To find the biaxial strain in the (001) plane that brings the in-plane stress of TeO2 (P2_12_12_1) to 0.26 GPa (tolerance 0.06 GPa), we ran a series of PBE calculations in VASP 6.6.1. Within this study, runs can be made at -1.5, -0.75, +0.75 and +1.5 % and at no other setting.

The first run, at -1.5 %, gives -0.61 GPa. At this stage the result was too low. It is known that more stretching needs more tensile stress, so +0.75 % was chosen next, giving 0.27 GPa. Since this result is within the tolerance, no further runs were needed. In total, the search took two runs.